Screening crystals of two elements for a wanted value of elastic constant C33

Problem: which of 10 crystals of two elements has an elastic constant C33 of 341.05 GPa, within 10.00 GPa? I calculate the elastic constant C33 with PBEsol in ABINIT 10.8.3, one candidate at a time. From earlier calculations, the candidates have the following mean nearest-neighbour distances.

<table>
<tr><th>candidate</th><th>structure</th><th>mean nearest-neighbour distance (Å)</th></tr>
<tr><td>SiGe</td><td>P-6m2</td><td>2.38</td></tr>
<tr><td>ZrO2</td><td>P4_2/nmc</td><td>2.07</td></tr>
<tr><td>InP</td><td>wurtzite</td><td>2.54</td></tr>
<tr><td>Sc4C3</td><td>R-3m</td><td>2.18</td></tr>
<tr><td>LiF</td><td>wurtzite</td><td>1.86</td></tr>
<tr><td>SiC</td><td>P-6m2</td><td>1.76</td></tr>
<tr><td>ZnO</td><td>wurtzite</td><td>1.97</td></tr>
<tr><td>HfO2</td><td>P4_2/nmc</td><td>2.06</td></tr>
<tr><td>LiI</td><td>wurtzite</td><td>2.74</td></tr>
<tr><td>Mg3P2</td><td>P-3m1</td><td>2.58</td></tr>
</table>

Among crystals of two elements, a larger mean nearest-neighbour distance has mostly gone with a lower elastic constant C33 in earlier results, and this guides my choice.

My first choice is SiGe, which gives 189.46 GPa.

The value is too low, so the next candidate is HfO2, with a smaller mean nearest-neighbour distance of 2.06 Å. It yields 348.00 GPa.

The result is within the tolerance, so this is the crystal I wanted.